**Searching crystals of space group Cmmm for a target density**

The task is to find, among 13 crystals of space group Cmmm, a crystal whose density is 4.48 g/cm³ within 0.40 g/cm³. Each candidate is calculated in turn with PET-OMat-S, using UPET.

The table below lists the mean atomic mass of every candidate, known beforehand.

| candidate | mean atomic mass (u) |
|---|---|
| ZrHf2TiN4 | 69.0 |
| ZrHf2SiO8 | 50.4 |
| ZrTaCo4Si4 | 62.0 |
| IrRu | 146.6 |
| NbRe | 139.6 |
| TaNb2W3 | 153.0 |
| Ta8N5 | 116.7 |
| GdGa2Ni | 88.8 |
| NbFeO4 | 35.5 |
| Mg3ZnO4 | 25.3 |
| Zr2GaInN4 | 52.9 |
| BiSbN2Cl2 | 71.6 |
| Al6Co2RhRu3 | 57.2 |

Earlier results hold a useful trend for crystals of space group Cmmm. Their densities mostly rise with their mean atomic masses, so a higher mean atomic mass points to a higher density, and this guides the choice.

Starting with Zr2GaInN4, the density comes out as 7.18 g/cm³. This is too high, so the next candidate has a lower mean atomic mass: Mg3ZnO4, at 25.3 u. It gives 4.29 g/cm³. This crystal is the one sought, and the search ends.